**A search over crystals of four elements for a set formation energy**

We have 12 crystals of four elements. We look for one with a formation energy of -1.61 eV/atom, within 0.10 eV/atom. Each candidate is calculated separately with SevenNet-l3i5+D3(BJ), using SevenNet.

The table lists the volume per atom for each candidate. These values come from earlier calculations.

| candidate | structure | volume per atom (Å³) |
|---|---|---|
| SrSnBi2O6 | R32 | 16.561 |
| LaYAl2O6 | P4/mmm | 10.477 |
| LaLuAl2O6 | R32 | 10.421 |
| Ga3In2SbAs4 | R3m | 26.348 |
| ZrSiGe2O8 | Immm | 10.044 |
| Sc2AlGaSe6 | Cm | 22.700 |
| LaYI2O2 | Imma | 24.918 |
| Ti2SnPb3O9 | Cmmm | 12.811 |
| La2ScAlSe6 | P4/mmm | 24.526 |
| ZrHf2SiO8 | I-4m2 | 12.116 |
| TiSnPb2O6 | P4mm | 13.396 |
| TiSnSe2S2 | P3m1 | 22.159 |

Among crystals of four elements, a larger volume per atom mostly goes with a higher formation energy. This is known from earlier results, and it guides our choice. For LaYAl2O6, the first candidate, we get -3.37 eV/atom. We are too low. A crystal with a larger volume per atom should help. TiSnSe2S2 has 22.159 Å³ and gives -0.82 eV/atom. This is too high. So we pick a crystal with a smaller volume per atom: SrSnBi2O6, with 16.561 Å³. It gives -1.56 eV/atom. This matches the target of -1.61 eV/atom, so this crystal is the answer.